### Searching crystals that contain oxygen for a chosen elastic constant C12

Among 10 crystals that contain oxygen, one with an elastic constant C12 of 265.0 GPa within 4.0 GPa is the goal. We compute the elastic constant C12 candidate by candidate with rev-vdW-DF2 in CP2K 2026.2.

The following table reports the volume per atom of each candidate as known from earlier calculations.

```json
[
  {"candidate": "SrSnO3", "structure": "cubic perovskite", "volume per atom (Å³)": 14.00},
  {"candidate": "SrGeO3", "structure": "cubic perovskite", "volume per atom (Å³)": 11.57},
  {"candidate": "SnSiO4", "structure": "F-43m", "volume per atom (Å³)": 22.69},
  {"candidate": "CeO2", "structure": "fluorite", "volume per atom (Å³)": 13.59},
  {"candidate": "HfO2", "structure": "CdI2 type", "volume per atom (Å³)": 13.51},
  {"candidate": "IrO2", "structure": "rutile", "volume per atom (Å³)": 10.70},
  {"candidate": "CdO", "structure": "rock salt", "volume per atom (Å³)": 13.49},
  {"candidate": "ZrO2", "structure": "CdI2 type", "volume per atom (Å³)": 14.41},
  {"candidate": "WO2", "structure": "P6_3/mmc", "volume per atom (Å³)": 11.44},
  {"candidate": "SrO", "structure": "rock salt", "volume per atom (Å³)": 17.53}
]
```

For crystals that contain oxygen, earlier results link a larger volume per atom to a lower elastic constant C12 in most cases, and the search relies on this link.

We begin with WO2 and obtain 178.5 GPa.

To raise the result, the next candidate is IrO2, whose volume per atom of 10.70 Å³ is smaller. It gives 265.9 GPa.

This matches the target of 265.0 GPa, and the search stops after two runs.